Runs with LDA in Quantum ESPRESSO 7.5 are used to find the biaxial strain in the (0001) plane at which Na3LiS4 (P-3m1) has a mean nearest-neighbour distance of 2.4738 Å, to within 0.0020 Å. Calculations are available only at the following settings: -2.4, -1.2, 0, +1.2 and +2.4 %.

Starting at 0 %, the result is 2.4628 Å.
Because stretching a crystal usually moves its atoms apart, a value that is too low points the search towards +1.2 %, where the result is 2.4741 Å.
This is within the tolerance, and the search ends after two runs.
Between the runs, interpolation puts exactly 2.4738 Å at about +1.17 %.